The goal is to find, among 12 crystals that contain gallium, a crystal with an effective electron mass of 0.469 mₑ. A deviation of 0.020 mₑ is accepted. The effective electron mass of each candidate is computed separately with PBEsol in VASP 6.6.1. The minimum direct gap of each candidate is known from earlier calculations. The values are listed below.

| candidate | structure | minimum direct gap (eV) |
|---|---|---|
| Y3Al2GaN6 | P3m1 | 1.740 |
| Al2GaP2N | Imm2 | 0.767 |
| AlGa3Cu4O8 | P-3m1 | 1.820 |
| Ga5SbAs2P2 | Imm2 | 0.433 |
| HfGa4O8 | C2/m | 2.874 |
| LuGaO3 | cubic perovskite | 3.774 |
| Na2AlGaO4 | Pc | 3.430 |
| Y2AlGaAs4 | Cm | 0.604 |
| ScGaO3 | cubic perovskite | 2.159 |
| GaIn3Cu4O8 | P2/m | 0.440 |
| Mg3GaInO6 | R3m | 2.231 |
| YSc2GaN4 | I-4m2 | 0.520 |

Earlier results indicate a rule for crystals that contain gallium. Those with a larger minimum direct gap mostly show a larger effective electron mass. The search relies on this rule.

1. First, HfGa4O8 is calculated. The result is 0.313 mₑ.
2. The result falls short of the target. So we choose LuGaO3, whose minimum direct gap is larger at 3.774 eV. Its result is 0.470 mₑ.

The tolerance is met by this crystal. The search took two runs in total.